Using thickness of a film with (111) faces to steer Rb2S (antifluorite) toward a chosen electron affinity

The aim is to find the thickness of a film with (111) faces at which Rb2S (antifluorite) has an electron affinity of 0.770 eV, to within 0.005 eV. The runs use r2SCAN in GPAW 26.7.0. We can only run the calculations at 4.5, 9, 13.6 and 18.1 Å.

The first run, at 4.5 Å, gives 0.858 eV.

The value from the first run, made at the extreme setting, is too high. With only one direction left, we take 9 Å next. The result is 0.796 eV.

The step helped but was too small. A run further along, at 13.6 Å, gives 0.768 eV.

The run at 13.6 Å gives 0.768 eV, which meets the target of 0.770 eV. The search ends here after three runs.